The effective hole mass across crystals of space group I-4m2 that contain nitrogen and the search for a target value

Among 13 crystals of space group I-4m2 that contain nitrogen, we look for an effective hole mass of 0.22 mₑ, within 0.03 mₑ, and run PBEsol in VASP on one candidate at a time.

The following table collects the minimum direct gap of the candidates, taken from earlier calculations.

| candidate | minimum direct gap (eV) |
|---|---|
| Al2GaIn2N5 | 1.0 |
| AlGa2N3 | 2.4 |
| YSc2GaN4 | 0.5 |
| Sc5Al2InN8 | 2.3 |
| YSc2AlN4 | 0.3 |
| Al2GaP2N | 0.4 |
| GaB2PN2 | 0.8 |
| Ga2InB2N5 | 1.6 |
| Ga5In2N7 | 0.7 |
| ScGa2N3 | 2.4 |
| Ga2InN3 | 0.7 |
| ScAl2In2N5 | 1.2 |
| B3AsN2 | 0.8 |

The search draws on earlier results for crystals of space group I-4m2 that contain nitrogen, in which the effective hole mass is mostly larger where the minimum direct gap is larger.

Our first calculation, on GaB2PN2, returns 0.33 mₑ.

Since the value lies above the target, we choose a smaller minimum direct gap and calculate Ga5In2N7 (0.7 eV), which gives 0.25 mₑ.

This crystal meets 0.22 mₑ, and the search concludes.